The task here is to find the biaxial strain in the (001) plane that brings the volume per atom of BeGa2O4 (P2_1/m) to 11.974 Å³, with a tolerance of 0.030 Å³. The answer comes from calculations with PBE using the unnamed plane-wave code. Calculations are available only at the following settings: 0, +1.2, +2.4 and +3.6 %.

The first run, at 0 %, gives 11.633 Å³.
The value so far is too low. Since stretching a crystal usually gives it more volume, the next setting should lie on the side this indicates, so we try +2.4 %. It gives 11.905 Å³.
The change was in the right direction but not large enough. So we move further, to +3.6 %, which gives 12.036 Å³.
No available setting meets the target. The neighbouring settings +2.4 % and +3.6 % give results on either side of 11.974 Å³, yet both fall outside the tolerance. The nearest is +3.6 %, with 12.036 Å³, and linear interpolation between the two places the target at about +3.0 %.